Searching crystals of space group Pnma for a given maximum zone-centre phonon frequency without LO shift

We search 16 crystals of space group Pnma for a maximum zone-centre phonon frequency without LO shift of 1029.10 cm⁻¹, allowing 30.00 cm⁻¹. The candidates are calculated one after another with PBE, using VASP. For each candidate the mean nearest-neighbour distance is already known from earlier calculations:

\begin{tabular}{lr}
\hline
candidate & mean nearest-neighbour distance (Å) \\
\hline
LaSeBr & 3.0454 \\
NaTaO3 & 2.0861 \\
BaI2 & 3.5429 \\
Li3NO4 & 1.5807 \\
HfPdSi & 2.5738 \\
HfSi & 2.5904 \\
CaMgSi & 2.8604 \\
SrH2 & 2.4773 \\
SrCaSi & 3.1201 \\
ZrPtSi & 2.5887 \\
ZnTeO4 & 1.8835 \\
Mg3PN & 2.2275 \\
IrSi & 2.4256 \\
BaF2 & 2.6653 \\
YAlO3 & 1.9894 \\
NiSi & 2.2879 \\
\hline
\end{tabular}

Earlier results for crystals of space group Pnma show that those with a larger mean nearest-neighbour distance mostly have a lower maximum zone-centre phonon frequency without LO shift. This guides the choice.

Our first choice is HfPdSi, and its maximum zone-centre phonon frequency without LO shift is 349.44 cm⁻¹. The result is below the target. We therefore turn to a crystal with a smaller mean nearest-neighbour distance, namely Li3NO4 (1.5807 Å), and obtain 1024.68 cm⁻¹. This is the crystal we were looking for, so the search ends here.